For Hf3V2Se10 (P-3m1), the density should reach 7.16 g/cm³, give or take 0.03 g/cm³. The setting varied is the biaxial strain in the (0001) plane, and each run uses PBE+D3(BJ) in VASP. Runs are available only at the following settings: -3, -1.5, 0, +1.5 and +3 %.

The search starts at +1.5 %, which gives 7.00 g/cm³. Going to 0 % is the natural next step, because the value is too low and stretching a crystal usually lowers its density. The run at 0 % gives 7.16 g/cm³. This meets the target: 0 %, with 7.16 g/cm³.